We want to know at what pressure the minimum optical phonon frequency of Hf3Se5S (P3m1) comes to 30 cm⁻¹, give or take 1 cm⁻¹. To find out, we run PBE+D3(BJ) in VASP 6.6.1. The settings we are able to run are 0, 1, 2 and 4 GPa, and no others.

The first setting is 0 GPa, which gives 20 cm⁻¹. The first run used the setting at one end of the range, and its result was too low. That leaves only the settings on one side, so the next run uses 2 GPa, which gives 26 cm⁻¹. From the last two runs, a linear estimate puts the target at roughly 3.3 GPa. We run at 4 GPa, as close as we can get, and obtain 30 cm⁻¹. The result lies within the tolerance, which completes the search.